The question addressed is at which share of Mg replaced by Zn the lattice parameter a of MgF2 (rutile) reaches 4.641 Å, within 0.004 Å. This is answered by PET-OMAD-S calculations in UPET. Calculations can be carried out only at the following settings: 0, 25, 50, 75 and 100 %.

A first run was made at 25 %, giving 4.662 Å. The result is too high. Since one run does not show which way to go, a second run was made at 75 %, giving 4.702 Å.

Since the last step moved away from the target, a run on the other side, at 0 %, was made and gave 4.639 Å. The tolerance is met, so the search is ended here. By interpolation between the runs, a value of exactly 4.641 Å is expected at about 2.2 %.

All completed runs are given in the following table, listed in the order in which they were made.

| share replaced (%) | a (Å) |
|---|---|
| 25 | 4.662 |
| 75 | 4.702 |
| 0 | 4.639 |